This search concerns YNi4B (P6/mmm): which biaxial strain in the (10-10) plane gives a volume per atom of 11.58 Å³, within 0.02 Å³? Each run is an LDA calculation in CP2K. The settings available for the runs are 0, +1.2, +2.4 and +3.6 %, and no others.

The search opens with a run at +2.4 %, which gives 11.89 Å³. The value so far is too high. Since stretching a crystal usually gives it more volume, we move to 0 %, which gives 11.57 Å³. This meets the target of 11.58 Å³ within the tolerance. The search is complete. Interpolated between the results, the setting for exactly 11.58 Å³ is about +0.07 %.